### The basal-plane phonon-limited resistivity at 300 K of crystals that contain zirconium and the search for a prescribed value

The aim is to identify, among 13 crystals that contain zirconium, one with a basal-plane phonon-limited resistivity at 300 K of 75.39 μΩ cm within 2.00 μΩ cm. The candidates are calculated one after the other with r2SCAN in the unnamed plane-wave code. The table below lists the Drude plasma energy of the candidates, as obtained in earlier calculations.

```
candidate,Drude plasma energy (eV)
ZrTiGe (P4/nmm),3.71
ZrTiC2 (P4/mmm),3.33
ZrH2 (I4/mmm),3.71
ZrNiSi4 (R-3m),3.29
Zr2Ni (I4/mcm),3.07
Zr3C2N (I4/mmm),5.39
ZrHfCN (R3m),6.66
ZrHfN2 (P4/mmm),9.11
ZrTaV2Ge2 (P4mm),3.43
ZrHfCN (P4/mmm),6.36
ZrMoC2 (P-6m2),3.07
ZrVC2 (P-6m2),3.57
ZrTaAl2 (P4/mmm),5.34
```

The selection makes use of the observation, from earlier results for crystals that contain zirconium, that a higher Drude plasma energy is mostly accompanied by a lower basal-plane phonon-limited resistivity at 300 K.

As the first candidate, ZrH2 is taken. Its basal-plane phonon-limited resistivity at 300 K comes out as 14.65 μΩ cm. Since the value falls short of the target, a candidate with a lower Drude plasma energy is chosen, namely Zr2Ni (3.07 eV). The calculation yields 74.53 μΩ cm. The result lies within the tolerance of the target, so this is the crystal that was looked for, and the search is concluded after two runs.